Exercise: which of 16 crystals of four elements has an effective electron mass of 1.17 mₑ, within 0.05 mₑ? The effective electron mass is calculated with mBEEF in VASP 6.6.1, one candidate at a time.

From earlier calculations, the candidates have the following values of band gap.

| candidate | band gap (eV) |
|---|---|
| LaYAl2O6 (P4/mmm) | 3.86 |
| Al4SeCN2 (I-42m) | 0.98 |
| GaAgSnS4 (I-4) | 1.85 |
| La2MgHfO6 (R3) | 4.87 |
| GaAg2BS4 (I-4) | 2.19 |
| BaNa2SiTe4 (I-42m) | 1.78 |
| Cd2SiSnP4 (I-4) | 1.68 |
| KNaNb2O6 (R3m) | 3.26 |
| ZnGeSbP (I2_12_12_1) | 0.40 |
| MgHfAl2O6 (R3) | 6.12 |
| Ca2NiPtO6 (P-3m1) | 1.43 |
| BaNa2SiSe4 (I-42m) | 3.05 |
| ScAlIn2N4 (P2/m) | 1.32 |
| Sr2NiPtO6 (P-3m1) | 1.32 |
| GaAg2BSe4 (I-4) | 1.32 |
| YScIn2N4 (R3m) | 1.63 |

Use the trend found earlier for crystals of four elements: a larger band gap mostly means a larger effective electron mass.

Candidate 1 is GaAgSnS4, which gives 0.28 mₑ. Since the value is too low, KNaNb2O6 follows, its band gap being larger at 3.26 eV. It yields 1.19 mₑ. This crystal meets the tolerance and ends the search.